# Setting the band gap of GaAlAs2 (Cm) by adjusting the share of As replaced by P

At which share of As replaced by P does the band gap of GaAlAs2 (Cm) reach 1.785 eV, within 0.003 eV? Calculations with r2SCAN in VASP 6.6.1 answer this. Only the settings 0, 33.3, 50, 83.3 and 100 % are available for the runs, so the answer has to be one of these.

Starting at 100 %, we obtain 1.911 eV. Next comes 83.3 %, which gives 1.842 eV. It is chosen because the first run, made at the extreme setting, gave a value that was too high, so only settings on the opposite side are left to try. The direction was right, the step too short. A run at 50 %, further in the same direction, gives 1.793 eV. The last step went the right way but not far enough, so the next run is at 33.3 %, further on. It gives 1.778 eV. The search ends without a match. The results for 33.3 % and 50 %, which sit next to each other among the available settings, lie on either side of 1.785 eV, and neither is within the tolerance. The best of them is 33.3 % with 1.778 eV. A straight line between them meets the target near 41 %.